We want to find, among 12 crystals that contain zirconium, one whose formation energy is -2.53 eV/atom to within 0.07 eV/atom. Each candidate is calculated in turn with SevenNet-l3i5 in SevenNet 0.13.0.

The table below collects the mean nearest-neighbour distance for every candidate, taken from earlier calculations.

| candidate | structure | mean nearest-neighbour distance (Å) |
|---|---|---|
| BaZr2PbO6 | Pmm2 | 2.209 |
| Sr2ZrHfN4 | C2/m | 2.359 |
| ZrGeO4 | Cmmm | 1.962 |
| Zr2HfGeO8 | Pmm2 | 2.024 |
| Zr7NbN8 | C2/m | 2.275 |
| ZrTiSe4 | P-4m2 | 2.641 |
| Zr3HfN4 | Pm-3m | 2.297 |
| ZrSiGe2O8 | P3 | 1.717 |
| ScZr4AlN2 | P-6m2 | 2.483 |
| ZrHfPb2O6 | R3m | 2.130 |
| ZrSiO4 | P2_12_12 | 1.829 |
| Zr2Ni | I4/mcm | 2.718 |

For crystals that contain zirconium, earlier results suggest that the mean nearest-neighbour distance and the formation energy mostly rise together, so those with a larger mean nearest-neighbour distance tend to have a higher formation energy. This guides the choice. For ZrTiSe4, the first candidate, the calculation yields -0.95 eV/atom. The target lies below this value. The next crystal should have a smaller mean nearest-neighbour distance, and ZrHfPb2O6, at 2.130 Å, is chosen. Its result is -2.50 eV/atom. This crystal meets the tolerance, and the search closes after two runs.